For ZrHfNbS6 (P3m1), we look for the biaxial strain in the (0001) plane that brings the mean nearest-neighbour distance to 2.520 Å, within 0.002 Å. Each run uses PBE+D3(BJ) in VASP. Here the calculations cover -2.4, -1.2, 0, +1.2 and +2.4 % and no other settings.

At +2.4 %, our first calculation gives 2.537 Å. Right now we are too high. Here the physics helps: stretching a crystal usually moves its atoms apart. That points us to 0 %, which gives 2.520 Å. We now hit 2.520 Å within the tolerance, which finishes the search after two runs.